# Controlling the density of GaP (zinc blende) with the share of P replaced by Sb: a worked exercise

The density of GaP (zinc blende) depends on the share of P replaced by Sb. We look for the share of P replaced by Sb at which it equals 5.498 g/cm³, within 0.090 g/cm³. All runs use PET-OMAD-S+D3(BJ) in UPET. The allowed settings are 0, 12.5, 50, 87.5 and 100 %, and no others.

At 12.5 %, the calculation gives 4.550 g/cm³.

This is too low. One run alone does not tell us which way to go, so we try 50 %. It gives 5.221 g/cm³.

That step was in the right direction, but too short. The next run is at 100 %. It yields 5.785 g/cm³.

We draw a straight line through the last two results. It meets the target near 75 %. We run at 87.5 %, the closest setting, and get 5.669 g/cm³.

Look at the neighbouring settings 50 % and 87.5 %. Their results bracket 5.498 g/cm³. Both miss the tolerance. The best available choice is 87.5 %, at 5.669 g/cm³. Interpolating linearly gives an estimate of about 73 %.